**Searching among films that contain iron for a prescribed surface energy**

The surface energy is to be calculated, candidate by candidate, for 12 films that contain iron until one matches 1.15 J/m² within 0.03 J/m². All runs use CHGNet 0.3.0 in the chgnet package. The table lists the mean nearest-neighbour distance for every candidate, taken from previous calculations.

| candidate | crystal structure | film | mean nearest-neighbour distance (Å) |
|---|---|---|---|
| FeGe(10-10) | P6/mmm | 10.0 Å | 2.408 |
| FeNi(001) | P2/m | 6.2 Å | 2.489 |
| FeNiB2(110) | Amm2 | 5.2 Å | 1.932 |
| FePd(110) | P4/mmm | 9.4 Å | 2.576 |
| FePd3(111) | Cu3Au type | 11.0 Å | 2.650 |
| Fe3Co2(0001) | R-3m | 4.1 Å | 2.358 |
| Fe3Ni(111) | Cu3Au type | 4.1 Å | 2.518 |
| FeSb(10-10) | NiAs type | 13.7 Å | 2.544 |
| CaFe2As2(101) | I4/mmm | 11.2 Å | 2.447 |
| BaFeCoAs2(100) | I-4m2 | 3.9 Å | 2.551 |
| FeSi(001) | P2_13 | 4.4 Å | 2.274 |
| FeTe(10-10) | NiAs type | 7.1 Å | 2.556 |

Guided by earlier results for films that contain iron, in which the surface energy is mostly lower where the mean nearest-neighbour distance is larger, the search proceeds accordingly.

1. We start with FeSb(10-10), which gives 0.55 J/m².
2. To raise the result, the search moves to a smaller mean nearest-neighbour distance with FeSi(001) (2.274 Å), which gives 1.10 J/m².
3. Too low: the next candidate needs a smaller mean nearest-neighbour distance. FeNiB2(110), at 1.932 Å, yields 1.17 J/m².

The target is reached by FeNiB2(110) at 1.17 J/m², after three runs.